The aim was to find the pressure that brings the lattice parameter a of NaNO3 (R-3c) to 4.98 Å, within a tolerance of 0.01 Å, on the basis of r2SCAN calculations carried out in VASP. Runs can be carried out only at 0, 2, 4, 6 and 8 GPa, with no intermediate settings.

We began at 0 GPa, which yields 5.07 Å.

So far the value is too high. It is known that pressure usually shortens the lattice parameters, and the search therefore continues with 4 GPa, for which we obtain 4.98 Å. This agrees with the target of 4.98 Å within the tolerance, and the search therefore ends here.